Setting the strain along [0001] under uniaxial stress to reach a chosen mean nearest-neighbour distance in YSc2N3 (P-3m1)

For YSc2N3 (P-3m1), we search for the strain along [0001] under uniaxial stress that brings the mean nearest-neighbour distance to 2.3141 Å. A result within 0.0010 Å counts as a match. The method is PBE, and the program is the unnamed code. Only the following settings are possible for the runs: -2, -1, 0, +1 and +2 %.

The first run is at 0 %. It gives 2.3090 Å.
It is known that stretching a crystal usually moves its atoms apart. The current value is too low, so the next setting was +2 %. This run gave 2.3190 Å.
A linear estimate from the last two runs gives about +1.0 %. The closest setting we have is +1 %. The run there gives 2.3138 Å.
That is close enough to the target of 2.3141 Å. The search stops here.